The task is to find, among 8 crystals that contain aluminium, one whose reflectance at 589 nm is 13.02 %, within 2.00 %. Candidates are calculated one after another with PBEsol in VASP. The candidates and their band gap, as found in earlier calculations, are these:

```
candidate    structure  band gap (eV)
AlCuS2        P6_3/mmc            1.3
LaYAl2O6         P-3m1            3.4
LaAl2BiO6        P-3m1            2.1
TiAlCu6           Pmm2            0.0
Al7InN8          P-3m1            3.7
ScAl2Ag3O6        C2/m            1.7
Li8AlGa3Rh4      P-43m            0.0
AlGaAg2Se4         I-4            0.6
```

We choose candidates with one rule in mind: in earlier results for crystals that contain aluminium, those with a larger band gap mostly had a lower reflectance at 589 nm.

Candidate one: AlCuS2. Result: 28.11 %. The value is above the target. A larger band gap is therefore sought, and LaAl2BiO6 (2.1 eV) is calculated next, giving 16.28 %. That result is too high, so a crystal with a larger band gap comes next: LaYAl2O6, whose band gap is 3.4 eV. It gives 12.27 %. This crystal meets the target, and the search ends after three runs.